## Searching among crystals of space group Pmmn for a target formation energy

The task is to find which of 11 crystals of space group Pmmn has a formation energy of −2.58 eV/atom, within 0.10 eV/atom. The formation energy is calculated one candidate at a time with SevenNet-0 in SevenNet.

The mean atomic mass of every candidate was known beforehand. Here it is:

| candidate | mean atomic mass (u) |
|---|---|
| Ca2Mg2OF6 | 24 |
| NiPd2Sn | 98 |
| HfTiN2 | 64 |
| WSiGe | 95 |
| TaNi3 | 89 |
| Nb2O5 | 38 |
| AlNi | 43 |
| PtRu5 | 117 |
| Ta2O5 | 63 |
| ZrHfO4 | 56 |
| NiPd | 83 |

The choice is guided by earlier results for crystals of space group Pmmn: in those, a higher mean atomic mass mostly came with a higher formation energy.

Starting with Ca2Mg2OF6, the calculated formation energy is −3.47 eV/atom.

That is too low, so the next candidate should have a higher mean atomic mass: AlNi, with a mean atomic mass of 43 u. It gives −0.64 eV/atom.

From a linear estimate based on the last two results, a mean atomic mass of about 30 u is needed. Among the remaining crystals Nb2O5, at 38 u, is nearest to that. It gives −2.57 eV/atom.

That is close enough to −2.58 eV/atom, so the search stops with this crystal.